Locating a target density for GeSn5N8 (Pm) by scanning the share of Sn replaced by Hf

Using UPET 0.3.1 at the PET-OMat-S+D3(BJ) level, we search for the share of Sn replaced by Hf that brings the density of GeSn5N8 (Pm) to 5.876 g/cm³ within 0.100 g/cm³. We considered exclusively the values 0, 20, 60, 80 and 100 %.

At 20 %, the initial calculation yields 6.250 g/cm³. The value exceeds the target. Since a single run gives no direction, we try 60 % next, obtaining 7.370 g/cm³. From a straight line through the two latest results, the target lies near 7 %. We use 0 %, the closest setting, and obtain 5.903 g/cm³. The result agrees with the target of 5.876 g/cm³ within the tolerance, and the search is complete.

The complete sequence of calculations is summarized in the following table, in order of execution.

| share replaced (%) | density (g/cm³) |
|---|---|
| 20 | 6.250 |
| 60 | 7.370 |
| 0 | 5.903 |